For MoTeSe (P-6m2), which biaxial strain in the (0001) plane gives a maximum zone-centre phonon frequency without LO shift of 336.1 cm⁻¹, within 0.8 cm⁻¹? Each run is an LDA calculation in SIESTA 5.4.2. Only the following settings are available: 0, +1.2, +2.4 and +3.6 %.

First run: +3.6 %, giving 319.4 cm⁻¹. The first run used a setting at one end of the range. Its result was too low. Only settings on one side remain. The next run uses +1.2 % and gives 331.0 cm⁻¹. A straight line through the last two runs reaches the target at about +0.1 %. The nearest available setting is 0 %. It gives 335.7 cm⁻¹. The target was 336.1 cm⁻¹. This result is within the tolerance, so the search ends.